## Finding the pressure that sets the Fermi velocity of PbTe (CsCl type)

This search finds the pressure for which the Fermi velocity of PbTe (CsCl type) equals 5.56 ×10⁵ m/s within 0.05 ×10⁵ m/s. Calculations: r2SCAN+SOC, VASP. Calculations exist for 0, 1.5, 3 and 4.5 GPa and for no other settings.

Starting at 4.5 GPa yields 5.97 ×10⁵ m/s.

The first run used an end setting and gave a value that was too high. Only settings on one side remain. The next is 3 GPa, which gives 5.71 ×10⁵ m/s.

A straight line through the last two points gives about 2.1 GPa. The nearest available setting is 1.5 GPa. It yields 5.44 ×10⁵ m/s.

We found no setting within the tolerance. The target of 5.56 ×10⁵ m/s lies between the values for 1.5 GPa and 3 GPa. Of these, 1.5 GPa is closer, at 5.44 ×10⁵ m/s. Interpolating between the two gives roughly 2.2 GPa.